CHGNet 0.3.0 calculations in the chgnet package are used to find the biaxial strain in the (0001) plane at which Sc2GaInN4 (R3m) has a volume per atom of 14.05 Å³, to within 0.04 Å³. Calculations can be done at -3, -1.5, 0, +1.5 and +3 % only.

Starting at 0 %, the result is 14.26 Å³. The last result is too high, and stretching a crystal usually gives it more volume. The next run therefore uses −1.5 % and gives 14.02 Å³. That is near enough to 14.05 Å³, so the search ends after two runs. By interpolation, 14.05 Å³ exactly would fall at about −1.31 %.